## Setting the volume per atom of CsPbCl3 (cubic perovskite) by biaxial strain in the (001) plane

At which biaxial strain in the (001) plane does the volume per atom of CsPbCl3 (cubic perovskite) reach 35.73 Å³, within 0.10 Å³? Calculations with SCAN in VASP are used to find out. The available settings are limited to -3, -2, -1 and 0 %.

Run one is at 0 % and comes out at 36.00 Å³. The current value is too high. It is known that stretching a crystal usually gives it more volume, so -2 % is the sensible next setting. It gives 34.75 Å³. The target lies between the results at -2 % and 0 %, so the next run is at -1 %, between the two. It gives 35.37 Å³. The target of 35.73 Å³ lies between what -1 % and 0 % give, and those two are neighbours, so no setting remains to try. Neither result is within tolerance. The best available is 0 % with 36.00 Å³, and linear interpolation suggests about -0.4 %.